**Locating the pressure at which SiO2 (P3_121) reaches a target band gap**

We search for the pressure at which the band gap of SiO2 (P3_121) reaches 6.0 eV within 0.1 eV, using PBE calculations in VASP 6.6.1. The available settings are limited to 0, 5, 10 and 20 GPa.

At 20 GPa, the first calculation yields 6.5 eV.

Since the first run starts from the edge of the range and gives too high a value, the search can only move one way. The run with 10 GPa follows and gives 6.2 eV.

A straight line through the last two runs reaches the target at about 3.3 GPa. The nearest available setting is 5 GPa, which gives 6.0 eV.

The result meets the target of 6.0 eV within the tolerance, so the search stops after three runs.